Among 12 films with (110) faces, we search for one with an ionisation energy of 5.41 eV within 0.10 eV, calculating each candidate separately with PBE in VASP. For each candidate, the mean nearest-neighbour distance was already available from earlier calculations:

| candidate | crystal structure | film | mean nearest-neighbour distance (Å) |
|---|---|---|---|
| ZrSiO4(110) | F-43m | 11.7 Å | 1.683 |
| MgO(110) | zinc blende | 16.3 Å | 1.966 |
| HgSe(110) | zinc blende | 8.9 Å | 2.632 |
| AgBiO2(110) | Pmc2_1 | 10.6 Å | 2.180 |
| MgZnO2(110) | P4/mmm | 10.7 Å | 2.136 |
| KI(110) | CsCl type | 9.2 Å | 3.709 |
| Mg3ZnO4(110) | P4/mmm | 4.3 Å | 2.119 |
| Lu2Si2O7(110) | C2/m | 5.3 Å | 1.734 |
| CdTe(110) | zinc blende | 4.7 Å | 2.786 |
| SiGeO4(110) | I4_1md | 6.5 Å | 1.776 |
| RbBr(110) | rock salt | 7.4 Å | 3.445 |
| LiF(110) | rock salt | 12.9 Å | 1.969 |

The choice was guided by earlier results for films with (110) faces, among which those with a larger mean nearest-neighbour distance mostly have a lower ionisation energy. For the first candidate, RbBr(110), the result is 5.29 eV. Because this is too low, we move to a smaller mean nearest-neighbour distance and calculate CdTe(110), whose mean nearest-neighbour distance is 2.786 Å. This gives 5.40 eV. This is within the tolerance, and the search ended after two runs with this crystal.